We look for a crystal with an effective hole mass of 1.83 mₑ, allowing 0.05 mₑ, among 10 crystals of space group R-3m that contain oxygen. One candidate at a time is calculated with r2SCAN in VASP. Before these calculations, the structures had been relaxed with another method, PBE. For each candidate, the minimum direct gap is already known from previous calculations:

```
candidate  minimum direct gap (eV)
BaSr2P2O8                    6.263
BaMgC2O6                     4.775
Ba2TeO                       1.883
Zr3Hf2O10                    4.163
ZrHfO4                       4.093
Sr2TeO                       1.565
Mg2Zn3O5                     2.275
Sr2SO                        3.317
Sr2SeO                       2.816
HfTiO4                       2.110
```

To choose among the candidates, we use what earlier results for crystals of space group R-3m that contain oxygen show: a larger minimum direct gap mostly comes with a larger effective hole mass.

First calculated is Zr3Hf2O10, and the result is 0.73 mₑ. The result falls short, and the next choice is BaSr2P2O8, whose minimum direct gap of 6.263 eV is larger. It yields 2.09 mₑ. Because this is too high, we try BaMgC2O6, which has a smaller minimum direct gap (4.775 eV), and obtain 1.86 mₑ. The search ends with this crystal, after three runs.